I looked for the biaxial strain in its plane at which the film height of CdSnTeSe (single layer) comes to 5.091 Å, within 0.010 Å, using PET-OMat-S in UPET. We can only run the calculations at -1, 0, +1 and +2 %.

The first run, at 0 %, gives 5.237 Å. This is above the target, and the direction is not yet known. A second run at +2 % gives 5.095 Å. That is within the tolerance of the target, so the search ends here.